Screening point defects in crystals that contain arsenic for a target change in volume per atom

Using UPET with PET-OMat-S+D3(BJ), candidates from 9 point defects in crystals that contain arsenic are calculated one by one until one has a change in volume per atom of −0.68 % within 0.10 %.

From earlier calculations, each candidate has a known distance to the site's neighbours:

\begin{tabular}{lrrr}
\hline
candidate & crystal structure & defect & mean distance to neighbours (Å) \\
\hline
Al2InAs3 & P3m1 & Sn-doped, −1\% biaxial strain in the (0001) plane, cell of 24 atoms & 2.637 \\
CsRbSiAs2 & Ima2 & Sn-doped, cell of 30 atoms & 2.620 \\
Mg6BiSbAs2 & Fmm2 & Ge-doped, cell of 50 atoms & 2.616 \\
AlInAsP & P3m1 & 25\% Se, +1\% biaxial strain in the (0001) plane & 2.638 \\
K2SnAs2S6 & P-3 & 16.7\% Cl & 2.831 \\
GaInAsP & P3m1 & Zn-doped, cell of 36 atoms & 2.394 \\
Al3CuAs2Se2 & P-4m2 & Ge-doped, cell of 32 atoms & 2.514 \\
Al5B2As5P2 & R3m & Si-doped, cell of 42 atoms & 2.344 \\
SbAsF6 & Pm & Si-doped, cell of 32 atoms & 1.620 \\
\hline
\end{tabular}

The choice is guided by earlier results for point defects in crystals that contain arsenic: where the distance to the site's neighbours is larger, the change in volume per atom is mostly larger too. Starting with Sn-doped Al2InAs3 gives 1.30 %. With the value too high, Si-doped Al5B2As5P2 is tried next for its smaller distance to the site's neighbours of 2.344 Å. Result: −0.62 %. The search ends here, after two runs: this crystal meets the target, −0.68 %.